Adjusting share of Sr replaced by Ba to reach a set density for Sr2ZnS3 (Pnma)

Runs with PET-MAD-S 1.6+D3(BJ) in UPET are used to locate the share of Sr replaced by Ba at which the density of Sr2ZnS3 (Pnma) equals 4.551 g/cm³, within 0.010 g/cm³. Runs can be set up at 0, 12.5, 62.5, 87.5 and 100 %. Intermediate settings are not possible.

The first calculation, at 12.5 %, yields 4.101 g/cm³. Result too low, direction unknown from one point. Run at 87.5 % gives 4.527 g/cm³.

Right direction, too short a step. Run at 100 %: 4.589 g/cm³. The target 4.551 g/cm³ falls between the results of the neighbouring settings 87.5 % and 100 %. Neither is within tolerance. Best available: 87.5 %, 4.527 g/cm³. By linear interpolation the target would be reached near 92 %.